Finding the biaxial strain in its plane that gives YCl (single layer) a chosen work function

The question is at which biaxial strain in its plane the work function of YCl (single layer) reaches 4.668 eV. A tolerance of 0.010 eV is allowed. Calculations with PBEsol in VASP answer it. We can run the calculation at -1.2, 0, +1.2 and +2.4 %, and at no other setting.

First run: at 0 %, the value is 4.729 eV.

This is too high. One run does not show which way to go. A second run at -1.2 % gives 4.774 eV.

A linear estimate puts the target at about +1.6 %. The closest setting we can use is +1.2 %. This yields 4.667 eV.

This meets the target. The answer is +1.2 %, with 4.667 eV. The search took three runs.